Calculations with r2SCAN+D3(BJ), run in GPAW 26.7.0, are used here to find the pressure that brings the lattice parameter a of LaAlO3 (cubic perovskite) to 3.718 Å within 0.003 Å. Runs are possible at 0, 3, 6, 9 and 12 GPa, and at no other settings.

A first calculation is made at 3 GPa. It returns 3.765 Å. It is well established that pressure usually shortens the lattice parameters. Given that the current value is too high, 9 GPa is the natural next choice, and it yields 3.734 Å. By a linear estimate from the last two runs, the target lies near 12.1 GPa. The run at 12 GPa, the nearest setting available, gives 3.719 Å. This lands close enough to the target of 3.718 Å, and the search stops there.